Pressure required for a given density of Si4Ge5Sn2C (Cm)

Calculations with PBE in SIESTA 5.4.2 determine which pressure brings the density of Si4Ge5Sn2C (Cm) to 4.581 g/cm³, within 0.020 g/cm³. For this search, runs are limited to 0, 2, 4 and 6 GPa.

Run 1 is made at 0 GPa. Result: 4.441 g/cm³. With the result too low, the search turns to the side indicated by physics: pressure raises the density. Accordingly, 2 GPa is run next and returns 4.569 g/cm³. This is within the tolerance of the target, and the search stops after two runs.